## A crystal with a chosen minimum direct gap from among crystals that contain magnesium

We search 11 crystals that contain magnesium for one with a minimum direct gap of 4.0 eV (to within 0.1 eV), calculating candidates one by one with PBEsol in GPAW. Earlier calculations give the formation energy of each candidate, listed below.

| candidate | structure | formation energy (eV/atom) |
|---|---|---|
| MgZn3O4 | Pm-3m | -1.718 |
| MgTiSe3 | R-3 | -1.092 |
| Mg6ZnO7 | C2/m | -2.569 |
| MgZn3O4 | Pm | -1.764 |
| BaMgSe2 | R-3m | -1.559 |
| Mg3Zn2HgO6 | Cm | -1.842 |
| Ba3MgSn4O12 | Pmm2 | -2.172 |
| CaMgGe2O6 | R-3 | -2.290 |
| Mg2TaAlO6 | Fm-3m | -2.513 |
| MgCd3O4 | P-4m2 | -1.398 |
| Mg3Cd3P4 | P-42m | -0.168 |

In earlier results for crystals that contain magnesium, candidates with a higher formation energy were mostly those with a smaller minimum direct gap. This informs which one we try next.

1. The first candidate is Mg2TaAlO6, with a minimum direct gap of 1.7 eV.
2. The value is too low, and Mg6ZnO7, having a lower formation energy of -2.569 eV/atom, is therefore examined. It gives 4.0 eV.

With this result the crystal meets the target of 4.0 eV, and we stop after two runs.